## Selecting from crystals of three elements by minimum direct gap

Calculations with PBEsol in GPAW 26.7.0 were made, one candidate at a time, to find which of 11 crystals of three elements reached a minimum direct gap of 3.815 eV, within 0.200 eV.

The table below lists the formation energy of the candidates, as obtained in earlier calculations.

```
candidate  structure  formation energy (eV/atom)
BiSbS3            Cc                       -0.27
BaSr3F8         C2/m                       -3.91
Ba2CaF6        P-3m1                       -3.85
TiPb3O5       I4/mcm                       -1.69
GeSnO4         P-6m2                       -1.36
ZnCd3Te4          Cm                       -0.37
MgCdSe2          R3m                       -0.89
MgPb2S3       Pmn2_1                       -0.81
Ca6TiO8        Fm-3m                       -3.09
ZrTi2O6         C222                       -3.05
Y2TeO6           R-3                       -2.54
```

In selecting candidates, I relied on the trend found earlier for crystals of three elements: those with a higher formation energy mostly showed a smaller minimum direct gap.

Starting with BaSr3F8, the minimum direct gap was found to be 6.774 eV. The result was too high. A candidate with a higher formation energy was therefore chosen, TiPb3O5 at -1.69 eV/atom, and it gave 1.621 eV. A linear estimate from the last two results put the target near a formation energy of -2.64 eV/atom. The closest remaining candidate was Y2TeO6 (-2.54 eV/atom), which gave 3.122 eV. A straight line through the last two results placed the target at a formation energy of about -2.93 eV/atom. Of the remaining candidates, ZrTi2O6 came nearest, with -3.05 eV/atom, and gave 3.837 eV. The search therefore ended with this crystal, which came within the tolerance of the target.